Of 10 sheets that contain iodine, one with a band gap of 2.9 eV, within 0.1 eV, is sought. Each candidate is calculated in turn with r2SCAN+D3(BJ) in VASP 6.6.1.

The table lists the mean nearest-neighbour distance of each candidate as obtained in earlier calculations.

```
candidate	form	mean nearest-neighbour distance (Å)
Ag2IBr	turned 180°, I over Br	2.7753
BiSbI6	single layer	3.0431
PbI2	turned 180°, I over a deeper I	3.2440
Tl2Pt4Bi3I3	2 layers	2.7542
SbAsI6	single layer	2.8969
La2CIBrN	single layer	2.2944
BiIO	single layer	2.6873
BiTeI	3 layers	3.1173
Mg4I5Br3	2 layers	2.7799
LaI3	single layer	3.1763
```

In earlier results for sheets that contain iodine, the band gap is mostly larger where the mean nearest-neighbour distance is larger. This is used to select among the candidates.

Run 1, BiSbI6: 2.6 eV.

Since the last result is too low, the next candidate has a larger mean nearest-neighbour distance: BiTeI, at 3.1173 Å, giving 1.0 eV.

The result for BiTeI moved away from the target, against the rule of thumb. So mean nearest-neighbour distance is not all that counts. The search continues. Since the last result is too low, the next candidate has a larger mean nearest-neighbour distance: PbI2, at 3.2440 Å, giving 2.9 eV.

This crystal is the one sought, and the search ends.